The density is to be calculated with PBE in the unnamed plane-wave code, one crystal at a time, until one of 11 crystals that contain iridium is found with a value of 12.3 g/cm³, within 0.3 g/cm³.

The table gives the known mean atomic mass of all candidates.

<table>
<tr><th>candidate</th><th>mean atomic mass (u)</th></tr>
<tr><td>Al7Cu4Ir (Pmmm)</td><td>52.94</td></tr>
<tr><td>Mn3Ir (P6_3/mmc)</td><td>89.26</td></tr>
<tr><td>CoIr (R-3m)</td><td>125.58</td></tr>
<tr><td>Ir6MoSi6 (P6/mmm)</td><td>109.06</td></tr>
<tr><td>Ni3IrSi4 (Pmc2_1)</td><td>60.08</td></tr>
<tr><td>Ti2Pt3Ir3B2 (P4mm)</td><td>127.93</td></tr>
<tr><td>Co3IrSi4 (R3)</td><td>60.17</td></tr>
<tr><td>Ni3Ir (R-3m)</td><td>92.07</td></tr>
<tr><td>TiIr2RuO8 (Pmmm)</td><td>55.11</td></tr>
<tr><td>Al8Cu4AgIr3 (Cm)</td><td>72.16</td></tr>
<tr><td>Al4PtIr2 (C2/m)</td><td>98.21</td></tr>
</table>

For crystals that contain iridium, earlier results suggest that the mean atomic mass and the density mostly rise together. Candidates with a higher mean atomic mass are therefore expected to have a higher density.

Al7Cu4Ir is calculated first, and its density is 5.4 g/cm³.

Because the last result falls short of the target, Al4PtIr2 is taken next for its higher mean atomic mass of 98.21 u. Its result is 9.3 g/cm³.

The value is too low. We move to a higher mean atomic mass and take CoIr (125.58 u), which gives 16.1 g/cm³.

A straight line through the last two results puts the target at a mean atomic mass of about 110.28 u. Of the remaining candidates, Ir6MoSi6 comes nearest (109.06 u), and it gives 12.3 g/cm³.

This crystal is the one that was looked for, so the search ends here.